At which share of Se replaced by Te does the band gap of Pb2SeS (single layer) reach 1.610 eV, within 0.020 eV? We answer this with r2SCAN calculations in VASP 6.6.1. The calculations cover only the settings 0, 25, 50, 75 and 100 %.

We start the search at 75 %, which gives 1.517 eV. Too low a value and only one run leave the direction open. A second calculation at 100 % returns 1.372 eV.

From a linear estimate through the last two points, the target lies at about 59 %. At 50 %, the closest available setting, the calculation gives 1.605 eV. This meets the target 1.610 eV within the tolerance and ends the search after three runs.